# Which of the crystals that contain yttrium has the effective hole mass we are after?

Among 13 crystals that contain yttrium, we calculate the effective hole mass of one candidate at a time with mBJ in VASP, looking for one within 0.1 mₑ of 2.4 mₑ. These calculations start from structures that had already been relaxed with another method, r2SCAN.

The minimum direct gap of every candidate is known from previous calculations. Here they are:

| candidate | minimum direct gap (eV) |
|---|---|
| Y3Sc3Ta2O14 (C2) | 4.9 |
| Y2Mg3Bi4 (P-43m) | 1.6 |
| LuYSi2O7 (C2/c) | 7.1 |
| Y2TaNbO8 (P2) | 4.5 |
| Y3Al4N7 (C2/m) | 2.6 |
| YGe3H3O6 (R3m) | 3.1 |
| LaYTa2O8 (C2) | 5.3 |
| LuYAl2O6 (P-3m1) | 5.8 |
| YSc2N3 (C2/c) | 1.6 |
| YNbO4 (P-4m2) | 2.9 |
| LaYTaNbO8 (P2) | 4.4 |
| YIn4N5 (I4/m) | 1.9 |
| Y2In3BN6 (Cm) | 1.7 |

Previous results give us a rule of thumb for crystals that contain yttrium. When their minimum direct gap is larger, their effective hole mass is mostly larger too, and this guides the choice. The search begins with YSc2N3, giving 0.4 mₑ. That falls short of the target, which points to a larger minimum direct gap. The choice is LaYTa2O8, with a minimum direct gap of 5.3 eV, and it comes out at 2.4 mₑ. That settles it: this crystal is the one we were after.